**The Young's modulus of crystals of the CdI2 type: a search for a given value**

To identify which of 9 crystals of the CdI2 type reaches a Young's modulus of 36.6 GPa within 2.0 GPa, the Young's modulus is calculated candidate by candidate with PET-OMat-S+D3(BJ) as implemented in UPET.

The volume per atom of each candidate, known from earlier calculations, is listed in the following table.

```
candidate  volume per atom (Å³)
SiSe2                    21.447
MgCl2                    21.969
SnSe2                    25.719
VCl2                     20.847
SnS2                     22.607
SiS2                     17.953
VI2                      30.594
SiO2                      9.320
HfSe2                    24.265
```

Earlier results for crystals of the CdI2 type show that those with a larger volume per atom mostly have a lower Young's modulus. This trend was used to guide the choice of candidates. For SnS2, the first crystal calculated, the Young's modulus comes out as 57.2 GPa. The value is too high, and SnSe2, having a larger volume per atom of 25.719 Å³, is therefore examined. It gives 44.9 GPa. To lower the result, a crystal with a larger volume per atom is selected: VI2 (30.594 Å³). Its calculation yields 36.9 GPa. This crystal is therefore the one that was sought, and the search was concluded after three runs.